Among 11 crystals of space group R-3m that contain nitrogen, one with a density of 10.722 g/cm³, within 0.300 g/cm³, was sought. The density was calculated for one candidate at a time with the unnamed code at the HSE06 level.

Known values of the mean atomic mass for the candidates are listed as follows.

```
candidate  mean atomic mass (u)
InCd2N                       88
NbAuN2                       79
HgCN2                        60
MgSn3C4N8                    34
CdCN2                        38
NbAgN2                       57
Zn2InN                       65
NbCuN2                       46
MgCN2                        16
Mg3ZnC4N8                    19
Lu3N2                       111
```

For crystals of space group R-3m that contain nitrogen, it was found earlier that the density is mostly higher where the mean atomic mass is higher. This trend is used in selecting candidates. A first calculation for HgCN2 gave 7.072 g/cm³. A result below the target was obtained, so InCd2N was selected, having a higher mean atomic mass of 88 u. The calculation gave 7.709 g/cm³. Since the last result was too low, a candidate with a higher mean atomic mass was taken. For Lu3N2 (111 u), 10.930 g/cm³ was obtained. This crystal meets the tolerance and is recorded as the result of the search, which required three runs.